Using SIESTA with optB88-vdW, we calculate the effective hole mass of 9 crystals that contain selenium, one at a time, until one reaches 0.178 mₑ within 0.030 mₑ. Before the calculations, the structures were relaxed using r2SCAN+D3(BJ).

We start from the band gap of the candidates, as found in earlier calculations.

| candidate | band gap (eV) |
|---|---|
| HfSeS (P2_1/m) | 0.8 |
| GaIn3Se3S (P3m1) | 0.5 |
| In3Se2S (Cm) | 0.5 |
| HfSnSe2S2 (P3m1) | 0.6 |
| WMoSe3S (Cm) | 0.9 |
| Mo2SeS3 (P2_1/m) | 0.8 |
| HfSeS (C2/m) | 0.8 |
| MoSe2 (R3m) | 0.9 |
| ZrSnSe2S2 (P3m1) | 0.6 |

We are guided by a trend from earlier results for crystals that contain selenium: a larger band gap mostly comes with a larger effective hole mass.

The first result, for WMoSe3S, is 0.905 mₑ. The result is above the target. Next is GaIn3Se3S, with a smaller band gap of 0.5 eV, giving 0.182 mₑ. This is the crystal we were after, which completes the search.